## Search among crystals that contain gallium for a target shear modulus

Among 12 crystals that contain gallium, the one with a shear modulus of 39.90 GPa, within 1.00 GPa, is sought. The shear modulus is calculated with rVV10 in the unnamed plane-wave code for one candidate at a time. For each candidate, the volume per atom obtained in earlier calculations is shown below.

```
candidate   structure  volume per atom (Å³)
Ga2TeSe2         R-3m                24.820
ZnGa2SiAs4      I-42m                23.315
Ga4Te2SeS          Cm                27.856
GaBP2           P-6m2                21.280
Ga4TeSe3         P3m1                27.233
GaSe              R3m                25.628
Ga4BiSb3         I4mm                27.360
GaS               R3m                22.343
Ga2Se2S3         C2/m                23.487
GaAlP2          P-4m2                21.043
GaAsP2Te6          R3                31.197
GaGeTe3         P-31m                31.024
```

Earlier results for crystals that contain gallium show that those with a larger volume per atom mostly have a lower shear modulus. This is used to guide the choice of candidates. The calculation of GaAsP2Te6 is carried out first and gives 10.70 GPa. The last result falls short of the target. A candidate with a smaller volume per atom is therefore calculated: ZnGa2SiAs4 (23.315 Å³), which yields 39.81 GPa. This crystal is therefore accepted as the one looked for, and the search is concluded.